The question here is at which biaxial strain in the (110) plane the in-plane stress of CsTlF3 (Fm-3m) reaches −0.74 GPa, within 0.06 GPa. We answer it with PBE calculations in GPAW. Only the settings -1.6, -0.8, +0.8 and +1.6 % were available for the runs.

At +0.8 %, the starting point, the result is 0.30 GPa.

Because more stretching needs more tensile stress, a result that is too high tells us which side of the range to try next. We therefore choose −1.6 % and obtain −0.72 GPa.

This is within the tolerance, and the search ends with two runs in total.